**Finding the strain along [0001] under uniaxial stress that brings Sn3N4 (P6_3/m) to a chosen transverse strain**

At which strain along [0001] under uniaxial stress does the transverse strain of Sn3N4 (P6_3/m) reach 0.608 %, within 0.080 %? Calculations with PBE in VASP answer this. We can compute the crystal only at -3, -1.5, +1.5 and +3 %.

Starting at -3 %, we get 0.787 %. The current value is too high. It is known that a crystal that is stretched in one direction usually shrinks across it, so the search shifts to -1.5 % and finds 0.395 %. Neither -3 % nor -1.5 % hits the target within the tolerance, although these neighbouring settings bracket 0.608 %. The closest result belongs to -3 %, at 0.787 %. Drawing a straight line between the two gives an estimate of about -2.3 % for where the target lies.